Which of the crystals that contain hafnium meets a formation energy target

The search covers 13 crystals that contain hafnium. Sought: a formation energy of -1.125 eV/atom within 0.100 eV/atom, calculated with r2SCAN in GPAW 26.7.0, one candidate per run.

Earlier calculations give the following volume per atom for the candidates.

| candidate | structure | volume per atom (Å³) |
|---|---|---|
| BaSrHf2O6 | Fm-3m | 14.33 |
| HfGa2 | P6/mmm | 17.34 |
| HfNbGe2 | R-3m | 18.87 |
| ScHf5 | P-62m | 22.63 |
| Zr2HfW3N6 | P3 | 11.62 |
| HfTiPb2O6 | Imm2 | 13.40 |
| HfTiMo2N2 | Pm | 12.75 |
| Hf2Si3Ge | C2 | 16.47 |
| HfTa2NbV2C4 | Pc | 12.25 |
| HfVCN | R3m | 10.50 |
| Hf2Ti2VN5 | C2/m | 10.38 |
| HfO2 | Pca2_1 | 11.14 |
| SrHfAl2O6 | P4/mmm | 10.02 |

The choice of candidate relies on earlier results for crystals that contain hafnium, in which a larger volume per atom mostly came with a higher formation energy. Run 1: Hf2Ti2VN5. Result -1.743 eV/atom. Being below the target, this result points to a crystal with a larger volume per atom. HfTa2NbV2C4, whose volume per atom is 12.25 Å³, gives -0.659 eV/atom. From a linear estimate the target lies at a volume per atom of about 11.45 Å³. Zr2HfW3N6, with 11.62 Å³, comes nearest of those left and gives -1.154 eV/atom. That matches the target within tolerance. The search ends with this crystal.